Among 9 crystals of space group Pm, we look for one with a Young's modulus of 78 GPa within 5 GPa, calculating the Young's modulus with PET-OMat-S in UPET for one candidate at a time.

Previous calculations already determine the volume per atom for every candidate, which the table summarises.

```
candidate      volume per atom (Å³)
Ga5InSbAs2P3                   24.2
Al2Ga3In5As10                  26.6
Al2Ga3In3As8                   25.8
Ti2VNiSi4                      13.8
Co3PdGe4                       14.1
Co6NiPd                        11.5
Zn4TeSe2S                      24.2
Sc2AlGa4InAs8                  25.9
Co2Ni4PtIrSi8                  12.8
```

Earlier results establish a rule that holds for crystals of space group Pm: as the volume per atom rises, the Young's modulus mostly falls. This rule steers the search.

Our first calculation, for Co6NiPd, gives a Young's modulus of 231 GPa.

This is too high, so we turn to a crystal with a larger volume per atom: Al2Ga3In5As10, with 26.6 Å³, which gives 77 GPa.

This crystal is the one the search looks for, so it ends here.